I want the pressure at which the lattice parameter a of SrHf2SnO6 (P4/mmm) reaches 4.0969 Å, within 0.0020 Å. I calculate it with PBEsol in GPAW 26.7.0. I have no settings other than 0, 2, 4 and 6 GPa to work with.

First run, at 0 GPa: 4.1126 Å. Current result: too high. Because pressure usually shortens the lattice parameters, the next setting is 4 GPa. It gives 4.0831 Å. The last two points, joined by a straight line, put the target near 2.1 GPa. Closest available: 2 GPa. It gives 4.0975 Å. This result is within the tolerance, so no further runs are needed.